Sought here is the pressure at which TaGaNi3Cu3 (Pmmm) attains a lattice parameter a of 3.664 Å, within 0.003 Å, as calculated with PBEsol in VASP. At present, runs can be set up at 0, 4, 8 and 12 GPa only.

With the first setting, 12 GPa, the value is 3.629 Å.

Because pressure usually shortens the lattice parameters, a value that is too low calls for a move toward 4 GPa. The run there gives 3.664 Å. That is close enough to 3.664 Å, so the search stops after two runs.